Using PET-OMat-S in UPET, we calculate the elastic constant C12 of 9 crystals of space group Fm-3m one by one until one reaches 82.48 GPa, within 5.00 GPa.

Values of the volume per atom for all candidates, known from earlier calculations, are given here.

```
candidate  volume per atom (Å³)
Li3Ga                     15.99
Cu6PtAs                   13.02
MnFeNi6                   11.15
TaNb3                     18.29
CrMoS6                    24.10
Cs2PtCl6                  32.91
Sr2CoWS6                  21.01
AgAu7                     17.92
Ga7Mo                     16.44
```

Within crystals of space group Fm-3m, the elastic constant C12 has mostly been lower where the volume per atom is larger, according to earlier results. This rule, limited to crystals of space group Fm-3m, steers the choice of candidates.

First calculated is Li3Ga, and the result is 22.25 GPa. Since the result lies below the target, we turn to a crystal with a smaller volume per atom. This is MnFeNi6, at 11.15 Å³, and it gives 149.66 GPa. The last two points, on a straight line, reach the target at a volume per atom near 13.70 Å³. The nearest candidate still untried is Cu6PtAs (13.02 Å³), which gives 132.51 GPa. After three runs, the search ends without a match. The results so far and the rule that guided the search place the wanted crystal at a volume per atom between 13.02 Å³ and 15.99 Å³, yet none of the untried candidates falls in that range. The closest result was that of Cu6PtAs, at 132.51 GPa.